At which pressure does the density of Si2GeC (P3m1) reach 4.0 g/cm³, within 0.1 g/cm³? We answer this with LDA calculations in CP2K 2026.2. The search is limited to the settings 0, 4, 8 and 16 GPa.

The first run, at 8 GPa, gives 4.5 g/cm³. Because pressure raises the density, a result that is too high points to 4 GPa as the next setting. That run gives 4.3 g/cm³.

A linear estimate from the last two runs puts the target near −2.0 GPa. We run at 0 GPa, the closest available setting, and obtain 4.0 g/cm³. That is within the tolerance, which ends the search after three runs.

The following table collects every run from this report in the order of execution.

```
pressure (GPa),density (g/cm³)
8,4.5
4,4.3
0,4.0
```